**Screening crystals of space group R3 by minimum direct gap**

Which of 9 crystals of space group R3 has a minimum direct gap of 0.783 eV, within 0.100 eV? We calculate the minimum direct gap for one candidate at a time, using LAK in VASP 6.6.1. The crystal structures were relaxed with r2SCAN before these calculations.

For each candidate, the mean atomic mass is known in advance. The values are listed here.

| candidate | mean atomic mass (u) |
|---|---|
| Ga3AsN2 | 52.0 |
| Cd2SiGeO6 | 42.2 |
| Zn3Al2S6 | 40.2 |
| Mg2TiGeSe6 | 64.3 |
| GaIn6Sb7 | 115.1 |
| InSnPS6 | 50.8 |
| Cr4Se3S3 | 54.1 |
| Mg2SiGeO6 | 24.5 |
| Al2Hg3S6 | 77.1 |

For crystals of space group R3, earlier results show that the mean atomic mass and the minimum direct gap mostly move in opposite ways. So a higher mean atomic mass points to a smaller minimum direct gap. I chose candidates with this in mind. First we calculate Zn3Al2S6. It gives 3.641 eV. The value is too high, so the next crystal needs a higher mean atomic mass. We try Al2Hg3S6 (77.1 u) and get 1.746 eV. Since the result is too high, we look for a higher mean atomic mass. GaIn6Sb7 has 115.1 u. Its result is 0.309 eV. The closest result was GaIn6Sb7's, at 0.309 eV. It is still outside the range where the wanted crystal should be. That range is 77.1 u to 115.1 u for the mean atomic mass, based on the results so far and the search rule. No untried candidate falls inside it, so the search ends here.